## Screening films that contain chlorine by their electron affinity

Our question is which of 8 films that contain chlorine has an electron affinity equal to 1.8 eV, within a tolerance of 0.1 eV. We answer it by calculating one candidate at a time, with PBEsol in SIESTA 5.4.2. We start from earlier calculations, which provide the band gap of each candidate. The following table summarizes them.

| candidate | crystal structure | film | band gap (eV) |
|---|---|---|---|
| KCl(110) | CsCl type | 10.6 Å | 4.722 |
| CsLi2Cl3(110) | Cmcm | 21.9 Å | 5.460 |
| Cs2SnBrCl5(100) | I4mm | 7.4 Å | 2.551 |
| CdBiS2Cl(001) | Pnma | 6.3 Å | 1.032 |
| NaCl(001) | rock salt | 5.6 Å | 5.415 |
| Ca2NCl(11-20) | P-3m1 | 7.2 Å | 1.330 |
| CsTlICl(110) | P4mm | 13.7 Å | 2.959 |
| Li4AgCl5(100) | I4/mmm | 5.6 Å | 2.238 |

Among films that contain chlorine, a larger band gap has mostly gone together with a smaller electron affinity in earlier results. This helps us decide which candidate to try next.

1. The first candidate is NaCl(001), with a calculated electron affinity of 1.3 eV.
2. We are below the target, so we look for a smaller band gap. The choice falls on KCl(110), with 4.722 eV, which gives 0.5 eV.
3. Against our expectation, KCl(110) takes us further from the target. Evidently the band gap does not determine the result on its own. Since the value is too low, the next candidate should have a smaller band gap. We take CsTlICl(110) (2.959 eV) and find 1.8 eV.

Its value matches the target of 1.8 eV within the tolerance, so this crystal is the one we sought.